Looking among crystals with the spinel structure that contain oxygen for one with a given volume per atom

Among 9 crystals with the spinel structure that contain oxygen, which one reaches a volume per atom of 12.385 Å³, within 0.090 Å³? Candidates are calculated one by one with MACE-MPA-0 in MACE.

The table lists the known mean atomic mass for each candidate.

```
candidate  mean atomic mass (u)
Al2CoO4                    25.3
MgFe2O4                    28.6
MgCu2O4                    30.8
CdAl2O4                    32.9
CdFe2O4                    41.2
MgAl2O4                    20.3
Cr2CoO4                    32.4
MgRh2O4                    42.0
Zn2SnO4                    44.8
```

Earlier results for crystals with the spinel structure that contain oxygen show that those with a higher mean atomic mass mostly have a larger volume per atom, which helps guide the choice.

A first run on MgFe2O4 yields 11.371 Å³.

Too low. Moving to a higher mean atomic mass, the next candidate is CdFe2O4 at 41.2 u, giving 12.404 Å³.

This crystal matches 12.385 Å³ within tolerance, which ends the search.